Calculations with MACE-MPA-0 in MACE determine the pressure at which the volume per atom of Ta3Al3C5 (P6_3/mmc) comes to 10.667 Å³, within 0.040 Å³. Runs are available only at 0, 5, 10, 15 and 20 GPa.

The first run, at 10 GPa, gives 10.843 Å³. So far the value was too high. The next setting, 20 GPa, lies on the side indicated by the fact that pressure lowers the volume per atom. Its result was 10.510 Å³. A linear estimate from the last two results puts the target near 15.3 GPa. The closest setting is 15 GPa, which gives 10.669 Å³. This lies within the tolerance of the target, so the search ends.